The biaxial strain in the (001) plane at which Zr3GeO8 (I-42m) reaches a chosen in-plane stress

Problem: find the biaxial strain in the (001) plane for which the in-plane stress of Zr3GeO8 (I-42m) is 3.436 GPa, within 0.700 GPa. Method: calculations with PBE, carried out in Quantum ESPRESSO. Keep in mind that the crystal can be computed at -1.6, -0.8, +0.8 and +1.6 % only.

A first run is made at +1.6 %, and it gives 6.983 GPa. The value so far is too high. Since more stretching needs more tensile stress, the next setting to try is +0.8 %, which gives 3.511 GPa. Since this value lies within the tolerance, no further run is needed.